### Search over pressure for a target volume per atom of LaYMgO4 (I4mm)

For LaYMgO4 (I4mm), the pressure is sought at which the volume per atom equals 12.26 Å³ to within 0.02 Å³. The runs were made in VASP with PBEsol. Runs are possible at 0, 2, 4 and 6 GPa and at no other settings.

A first run was made at 0 GPa, giving 12.57 Å³. The result so far is too high. Given that pressure lowers the volume per atom, the appropriate next setting is 4 GPa, and the value obtained with it is 12.26 Å³. The result lies within the tolerance of the target, and no further runs are made. In total, two runs were required.